## Selecting from crystals with the cubic perovskite structure by volume per atom

Target: a volume per atom of 20.0 Å³ within 0.9 Å³, among 13 crystals with the cubic perovskite structure. Each candidate is calculated in turn with PBE in VASP 6.6.1.

Already known mean atomic mass per candidate:

```
candidate  mean atomic mass (u)
NaBeF3                       18
NbInS3                       61
YTaSe3                      101
TiBrF3                       37
RbCrCl3                      49
NbPdRe3                     152
LiBH3                         4
NaFeCl3                      37
NiMoSi3                      48
KNbO3                        36
PtRhSe3                     107
ZrFeS3                       49
TlPdCl3                      83
```

In earlier results for crystals with the cubic perovskite structure, mean atomic masses and volumes per atom mostly rise together: a higher mean atomic mass usually means a larger volume per atom. This guides the choice.

The first candidate, TlPdCl3, gives 30.7 Å³. The value is above the target, so the next candidate has a lower mean atomic mass. This is KNbO3 (36 u), which gives 13.0 Å³. Below the target, so a higher mean atomic mass is tried next. NbInS3, at 61 u, gives 22.8 Å³. The result is too high, which points to a lower mean atomic mass. The next candidate is therefore RbCrCl3, with a mean atomic mass of 49 u, and it gives 40.9 Å³. The result for RbCrCl3 runs against the rule of thumb, showing that more than mean atomic mass matters. The search continues. Since the result is above the target, I picked a crystal with a lower mean atomic mass, TiBrF3 with 37 u, and got 19.5 Å³. Match found after five runs: this crystal meets 20.0 Å³ within tolerance.